Finding the pressure that gives CdS (wurtzite) a chosen density

At what pressure does the density of CdS (wurtzite) come to 5.169 g/cm³, within 0.020 g/cm³? I answered this with LDA calculations in GPAW 26.7.0. For this part of the report, the only settings that could be modelled were 0, 1.5, 3, 4.5 and 6 GPa.

The first run, at 0 GPa, gives 5.052 g/cm³. It is known that pressure raises the density. As the result up to this point was too low, this pointed towards 1.5 GPa, which gave 5.157 g/cm³. Since this is within the tolerance, the search stopped at this point, having taken two runs.